Goal: among 13 crystals that contain phosphorus, one with a minimum direct gap of 2.3 eV, within 0.1 eV. I run r2SCAN+rVV10 in VASP on the candidates one after the other. Before these runs, the structures were relaxed with LDA.

I list the known mean atomic mass of every candidate here:

```
candidate   structure  mean atomic mass (u)
IrPS           Pmn2_1                    85
B3SbAsP          Imm2                    43
GaIn3P4         P-43m                    67
CuPN2           I-42d                    31
In3SbAsP         Imm2                    95
In4Sb2AsP         I-4                   101
In4AsP3          Amm2                    78
Ga3SbAsP         Imm2                    73
Al3GaAsP3         R3m                    40
AlGa5AsP5          Cm                    50
Al4AsP3          Amm2                    34
Al6Sb2As3P       Pmm2                    55
Al3SbAsP         Imm2                    51
```

For crystals that contain phosphorus, earlier results suggest that when the mean atomic mass is higher, the minimum direct gap is mostly smaller. That guides my next pick.

The first candidate is Ga3SbAsP, and its minimum direct gap comes out as 0.8 eV. The result is below the target, so I picked CuPN2, with a lower mean atomic mass of 31 u. Result: 2.3 eV. That matches 2.3 eV within tolerance, so I have my crystal.